### Tuning the strain along [001] under uniaxial stress to reach a chosen density in Sr3HfTi2O9 (P4/mmm)

The goal is a density of 6.07 g/cm³ for Sr3HfTi2O9 (P4/mmm), within 0.01 g/cm³. We look for the strain along [001] under uniaxial stress that gives it. The runs use PBEsol in VASP. Nothing between the listed points is computed. The available settings are -2.4, -1.2, 0, +1.2 and +2.4 %.

At 0 %, the first run gives 6.03 g/cm³. The value came out too low. What we know is that stretching a crystal usually lowers its density. So -1.2 % is the sensible next step. It gives 6.07 g/cm³. That is close enough to the target. The search took two runs.